Which of 14 crystals of space group P6/mmm has an elastic constant C12 of 169.4 GPa, within 5.0 GPa? The candidates were calculated one at a time with SevenNet-0 in SevenNet to answer this.

For each candidate, the formation energy is already known from previous calculations and is shown below.

```
candidate  formation energy (eV/atom)
CaPt6B2                       -0.5409
BaGa5                         -0.3295
ScTi6Sn6                      -0.4642
NbFe6Sn6                      -0.0122
CdFe                           0.3717
Pb2Bi                          0.0414
SrGdCu10                      -0.1261
MoB2                          -0.3680
Mn3CdGe2                       0.0034
YbPd5                         -0.4358
NbFe6Si6                      -0.4905
ThCo2H2                       -0.2357
MgB2                          -0.1548
YPt6B2                        -0.6503
```

Earlier results for crystals of space group P6/mmm show that those with a higher formation energy mostly have a lower elastic constant C12, and this guided the choice of candidates. The first calculation, for CdFe, gives an elastic constant C12 of 55.4 GPa. As the result falls short of the target, SrGdCu10, with a lower formation energy of -0.1261 eV/atom, is calculated next and gives 73.8 GPa. To raise the value, the search moves to a lower formation energy and takes NbFe6Si6 (-0.4905 eV/atom), which gives 168.6 GPa. That matches 169.4 GPa within the tolerance, so this crystal is the one being looked for.